Which of the 15 point defects in crystals that contain silicon has a maximum gap near the Fermi level within 0.10 eV of 0.98 eV? I calculated the candidates in turn with PBEsol, using Quantum ESPRESSO 7.5.

From earlier calculations, the distance to the site's neighbours is already available for all candidates:

<table>
<tr><th>candidate</th><th>crystal structure</th><th>defect</th><th>mean distance to neighbours (Å)</th></tr>
<tr><td>SiGeN2O</td><td>Cm</td><td>F-doped, cell of 30 atoms</td><td>1.82</td></tr>
<tr><td>SiCO4</td><td>C222_1</td><td>B-doped, cell of 24 atoms</td><td>1.45</td></tr>
<tr><td>TiSiC2</td><td>P6_3mc</td><td>Zr-doped, cell of 32 atoms</td><td>2.12</td></tr>
<tr><td>Cd4SiGeO8</td><td>P3m1</td><td>6.25% F</td><td>1.66</td></tr>
<tr><td>Si4GeC5</td><td>P3m1</td><td>Al-doped, cell of 40 atoms</td><td>1.97</td></tr>
<tr><td>Si4SnC5</td><td>P3m1</td><td>Ga-doped, cell of 30 atoms</td><td>2.04</td></tr>
<tr><td>Si</td><td>diamond</td><td>3.12% Al</td><td>2.42</td></tr>
<tr><td>SiGeSn2O8</td><td>Cmmm</td><td>Sb-doped, cell of 48 atoms</td><td>2.05</td></tr>
<tr><td>SiGe5N8</td><td>I-4</td><td>6.25% S</td><td>2.26</td></tr>
<tr><td>SiGeO4</td><td>Pmn2_1</td><td>6.25% N</td><td>1.86</td></tr>
<tr><td>Si5SnC6</td><td>P3m1</td><td>Ga-doped, cell of 48 atoms</td><td>2.01</td></tr>
<tr><td>Si7Ge</td><td>R3m</td><td>Ga-doped, cell of 32 atoms</td><td>2.38</td></tr>
<tr><td>Si2GeN4</td><td>Pm</td><td>4.17% C</td><td>1.83</td></tr>
<tr><td>RuSi</td><td>P2_13</td><td>Al-doped, cell of 32 atoms</td><td>2.71</td></tr>
<tr><td>SiC</td><td>R3m</td><td>4.76% Al</td><td>1.98</td></tr>
</table>

The choice of the next candidate is guided by earlier results for point defects in crystals that contain silicon, in which a larger distance to the site's neighbours mostly coincided with a smaller maximum gap near the Fermi level.

For the first candidate, SiC with 4.76% Al, the maximum gap near the Fermi level comes out as 1.58 eV.

That is too high, so the next candidate should have a larger distance to the site's neighbours: Zr-doped TiSiC2, at 2.12 Å. It gave 1.04 eV.

That matches the target of 0.98 eV, so this crystal is the one looked for.